Crystals of space group Cm: search for a set volume per atom

Which of 14 crystals of space group Cm had a volume per atom of 13.247 Å³, to within 0.800 Å³, was determined by calculating one candidate at a time with PBEsol in the unnamed plane-wave code. The table below gave the known mean atomic mass of each candidate.

| candidate | mean atomic mass (u) |
|---|---|
| ScGa2B3N6 | 25.07 |
| W3GeSn2O15 | 52.46 |
| Mg2ZnCd3O6 | 45.60 |
| ZnCd3HgS5 | 76.35 |
| InGe2Sb3Te4Se4 | 103.69 |
| Co2NiCu | 60.03 |
| ZrNb2Pb3O9 | 69.51 |
| AlIn2BSb4 | 94.31 |
| Si5Sn3 | 62.07 |
| Al5GaP6 | 32.54 |
| ZrCr4Mo3N8 | 43.69 |
| In5As4P | 90.48 |
| YScAlGaN4 | 35.82 |
| ZnGaAgSe3 | 79.98 |

The choice of candidates followed earlier results for crystals of space group Cm, in which a higher mean atomic mass mostly came with a larger volume per atom. The search started with W3GeSn2O15, for which the result was 12.120 Å³. This was too low, so a crystal with a higher mean atomic mass came next: Co2NiCu, with 60.03 u. It gave 10.613 Å³. With Co2NiCu, the result went the wrong way despite the rule of thumb, which showed that the mean atomic mass alone did not settle the matter. The search was continued. A result that low called for a higher mean atomic mass. The next candidate, ZrNb2Pb3O9, with a mean atomic mass of 69.51 u, gave 13.595 Å³. This was the crystal that had been looked for, and the search ended.